# Volume per atom of Ti5C2N3 (R-3m) as a function of biaxial strain in the (0001) plane

The aim is to establish the biaxial strain in the (0001) plane for which the volume per atom of Ti5C2N3 (R-3m) lies within 0.03 Å³ of 9.25 Å³. To this end, runs at several settings were made with PBEsol in Quantum ESPRESSO. Only the settings -2, -1, 0, +1 and +2 % are accessible to calculation.

Starting at 0 %, one obtains 9.53 Å³. The value obtained so far is too high. Since stretching a crystal usually gives it more volume, the next run is made at −1 %, which gives 9.40 Å³. On a linear estimate from the preceding two runs, the target should be met near −2.2 %. The next run is at −2 %, the nearest setting available, and gives 9.26 Å³. This value lies within the tolerance, so no further runs are needed.